Determination of the strain along [001] under uniaxial stress that yields a prescribed volume per atom in PdPtSi (half-Heusler)

The aim is a volume per atom of 15.17 Å³ for PdPtSi (half-Heusler), with a tolerance of 0.01 Å³. The required strain along [001] under uniaxial stress is located by a series of PET-MAD-S 1.6 calculations in UPET 0.3.1. The settings considered here are restricted to -3, -1.5, 0, +1.5 and +3 %.

The search is begun at +1.5 %, where 15.36 Å³ is found. It is known that stretching a crystal usually gives it more volume. With the current value too high, the calculation was therefore repeated at 0 %, which yielded 15.31 Å³. From a straight line through the two most recent results, the target is expected at about -4.2 %. The run is made at -3 %, the nearest available setting, and gives 15.17 Å³. This lies within the tolerance, and the search was concluded after three runs.